For SrTi2GeO6 (P4/mmm), the aim is to find the pressure at which the lattice parameter a comes to 3.8561 Å, within 0.0020 Å, using PBEsol calculations in CP2K. Within this work, runs are possible at 0, 2, 4 and 6 GPa and at no other settings.

At 0 GPa, the first run yields 3.8830 Å. It is known that pressure usually shortens the lattice parameters. With the present value too high, the next run therefore uses 4 GPa, which yields 3.8568 Å. Since this result is close enough to the target of 3.8561 Å, the search ends.